We look for the pressure at which SrCaRu2O6 (P4/mmm) has a volume per atom of 11.1 Å³. A difference of 0.1 Å³ is allowed. The runs use PBEsol in the unnamed code. The choice is limited to 0, 4, 8 and 12 GPa. A run at a setting in between is not possible.

At 0 GPa, the first run gives 11.8 Å³. So far the result is too high. Because pressure lowers the volume per atom, the next setting is 8 GPa. It gives 11.3 Å³. A straight line through the last two runs reaches the target at about 11.2 GPa. The nearest available setting is 12 GPa. It gives 11.1 Å³. The value matches 11.1 Å³ within the tolerance, and no further run is needed.